**Search among crystals of space group P-6m2 for a target transverse speed of sound**

The task is to find which of 11 crystals of space group P-6m2 has a transverse speed of sound of 4.74 km/s, within 0.06 km/s. The transverse speed of sound is calculated for one candidate at a time, with MACE-MPA-0 in MACE. Each candidate appears below with its known mean atomic mass.

| candidate | mean atomic mass (u) |
|---|---|
| MnBC | 26 |
| HfTaNi6 | 89 |
| Ni4WMo3 | 88 |
| NiPtRh6 | 109 |
| SiGe | 50 |
| ZnIn2SiO6 | 42 |
| Sc2AlInO6 | 33 |
| LaYSc2O6 | 41 |
| W4MoN5 | 90 |
| V2SiS2N2 | 32 |
| LaGaGe | 94 |

Within crystals of space group P-6m2, the transverse speed of sound is mostly lower where the mean atomic mass is higher. This rule from earlier results directs the search.

The first candidate is ZnIn2SiO6. Its transverse speed of sound comes out as 2.34 km/s. Too low a value calls for a lower mean atomic mass. The next candidate is V2SiS2N2, at 32 u. The result is 3.87 km/s. The last two results define a straight line. It reaches the target at a mean atomic mass of about 26 u. MnBC is nearest among those left, at 26 u, and it gives 4.75 km/s. The result matches the target of 4.74 km/s within the tolerance. The search ends with this crystal.